Among 14 crystals of space group Pm-3m, one with a Young's modulus of 59 GPa, within 10 GPa, was sought. Each candidate was calculated in turn with PET-OMat-S in UPET 0.3.1.

Before the search, the volume per atom of each candidate was already known from earlier calculations:

\begin{tabular}{lr}
\hline
candidate & volume per atom (Å³) \\
\hline
V4CN3 & 8.84 \\
YSc3N & 20.13 \\
ZnCo3N & 10.50 \\
MnAlCo2 & 11.57 \\
Fe3HgC & 11.84 \\
MnCd3O4 & 13.18 \\
Sc3TiN4 & 10.96 \\
MgSn3S4 & 23.57 \\
Ti3NbN4 & 10.03 \\
Ti8Mn4Be3Os & 13.33 \\
LiNi3C & 10.46 \\
SbO & 16.95 \\
HgRu3C & 13.80 \\
Cu3SbTe4 & 23.82 \\
\hline
\end{tabular}

The choice of the next candidate was guided by earlier results for crystals of space group Pm-3m: in these, a larger volume per atom was mostly found together with a lower Young's modulus.

SbO was taken as the first candidate. Its Young's modulus was 98 GPa. To bring the value down, a larger volume per atom was needed. MgSn3S4, with a volume per atom of 23.57 Å³, came next and gave 74 GPa. Since the value was too high, Cu3SbTe4 was calculated next, as its volume per atom of 23.82 Å³ was larger. The result was 56 GPa. This crystal satisfied the target within the tolerance, and no further candidates were checked.